We have 11 crystals of space group Amm2 and want one with a mean nearest-neighbour distance of 2.46 Å, within 0.02 Å. The mean nearest-neighbour distance is calculated for one candidate at a time, with PBEsol using GPAW.

The table below gives the known mean atomic mass of each candidate.

| candidate | mean atomic mass (u) |
|---|---|
| Sr2TiSnO6 | 43.8 |
| Al3CoNiCu | 43.7 |
| Au4SiSnSb4 | 142.2 |
| NaTaO3 | 50.4 |
| Ta2CS | 101.5 |
| PdPtSi | 109.9 |
| AlGaIn2SbAs3 | 84.1 |
| HfTiNb2Si8 | 53.1 |
| YNbPt2 | 143.0 |
| BaCaZr2O6 | 45.6 |
| ZrTiPb2S6 | 74.6 |

The choice is guided by earlier results for crystals of space group Amm2. In these, a higher mean atomic mass mostly comes with a larger mean nearest-neighbour distance.

Our first choice is Au4SiSnSb4, and its mean nearest-neighbour distance turns out to be 2.63 Å. Too high. Ta2CS, with a lower mean atomic mass of 101.5 u, comes next. It yields 2.18 Å. As the value falls short of the target, a crystal with a higher mean atomic mass is chosen next. This is PdPtSi, at 109.9 u, and the result is 2.45 Å. Since the result lies within the tolerance of the target, this is the crystal we were searching for.